Among 8 crystals of space group P6_3/mmc, we seek one with a maximum zone-centre phonon frequency without LO shift of 1054.8 cm⁻¹, allowing a deviation of 10.0 cm⁻¹. Each candidate is calculated separately with PET-MAD-S 1.6, using UPET.

The following table lists the candidates together with their mean nearest-neighbour distance, which earlier calculations had already provided.

```
candidate  mean nearest-neighbour distance (Å)
CuAu2Sn3                                  2.70
Zr3C2                                     2.28
LiBC                                      1.84
CaIn2P2                                   2.69
SrIn2P2                                   2.73
Ti3SiB2                                   2.30
Pt2Si3                                    2.46
BaIn2P2                                   2.77
```

For crystals of space group P6_3/mmc, earlier results show that the mean nearest-neighbour distance and the maximum zone-centre phonon frequency without LO shift mostly move in opposite directions, with a larger mean nearest-neighbour distance usually meaning a lower maximum zone-centre phonon frequency without LO shift. This pattern guided which candidates were tried. For SrIn2P2, the first crystal tried, the result is 283.0 cm⁻¹. Being below the target, this calls for a smaller mean nearest-neighbour distance. The next candidate is therefore LiBC, whose mean nearest-neighbour distance of 1.84 Å leads to 1059.9 cm⁻¹. That result matches the target of 1054.8 cm⁻¹, so this crystal is the one that was sought.